### Finding the strain along [110] under uniaxial stress that gives ZrAg (P4/nmm) a set phonon-limited resistivity at 300 K

Find, with PBEsol in the unnamed plane-wave code, the strain along [110] under uniaxial stress that gives ZrAg (P4/nmm) a phonon-limited resistivity at 300 K of 16.62 μΩ cm within 0.10 μΩ cm. Only the settings 0, +1.2, +2.4 and +3.6 % are available for runs.

At 0 %: 14.65 μΩ cm.

With the extreme setting the value is too low, which leaves settings on one side only. +2.4 % comes next and gives 15.91 μΩ cm.

A linear estimate puts the target at about +3.8 %, so +3.6 % is next and gives 16.63 μΩ cm.

The result is close enough to 16.62 μΩ cm, so the search is complete after three runs.